Aim: find the strain along [1-100] under uniaxial stress at which ZrTi2CN2 (P3m1) has a transverse strain of −0.24 %, within 0.05 %, using PBEsol in VASP 6.6.1. Calculations can be done at -2, -1, +1 and +2 % and at no other settings.

The search starts at +2 %, which gives −0.44 %. Because a crystal that is stretched in one direction usually shrinks across it, a value that is too low points to +1 % as the next setting. It gives −0.23 %. With this result inside the tolerance, the search is complete.